### Which of the films that contain selenium has the wanted ionisation energy

This entry searches 13 films that contain selenium for one with an ionisation energy of 4.866 eV, within 0.070 eV. Each candidate is calculated in turn with PBEsol in the unnamed code. From earlier calculations, the candidates have the following values of mean nearest-neighbour distance.

| candidate | crystal structure | film | mean nearest-neighbour distance (Å) |
|---|---|---|---|
| Cd5Te3Se2(100) | I-4m2 | 6.7 Å | 2.67 |
| SrAlGaSe4(101) | P4/nbm | 4.8 Å | 2.48 |
| MgZnSe2(10-10) | R-3m | 7.7 Å | 2.46 |
| Zn2SeS(11-20) | P3m1 | 5.8 Å | 2.30 |
| Mg2Zn2SeS3(11-20) | P3m1 | 3.9 Å | 2.30 |
| ZnHg3Te2Se2(010) | Cm | 10.9 Å | 2.57 |
| Sn2PbSe3(001) | – | 9 Å, Sn at the surface | 2.91 |
| CdSn4Se5(110) | I4/m | 13.2 Å | 2.74 |
| SnPbSe2(110) | – | 9 Å, Sn at the surface | 2.81 |
| Mg2Cd3Te3Se2(010) | Cm | 8.9 Å | 2.62 |
| Sn2Pb3Te4Se(100) | I4mm | 8.9 Å | 2.96 |
| Zn5TeSe4(100) | I-4m2 | 8.1 Å | 2.42 |
| SnSeS(110) | Imma | 13.3 Å | 2.58 |

In earlier results for films that contain selenium, the ones with a larger mean nearest-neighbour distance mostly had a lower ionisation energy. This serves as a guide for the search. A first calculation for Cd5Te3Se2(100) yields an ionisation energy of 5.285 eV. That is too high, so the next candidate has a larger mean nearest-neighbour distance: SnPbSe2(110), with 2.81 Å. It gives 4.947 eV. A linear estimate based on the last two results gives a mean nearest-neighbour distance of about 2.84 Å. Since Sn2PbSe3(001) is nearest among those left, at 2.91 Å, it is calculated next and gives 4.330 eV. Here the search comes to an end. Going by the rule that guided it and the results in hand, the crystal being sought would have a mean nearest-neighbour distance between 2.81 Å and 2.91 Å. None of the candidates still untried falls there. For reference, the closest result was 4.947 eV, obtained for SnPbSe2(110).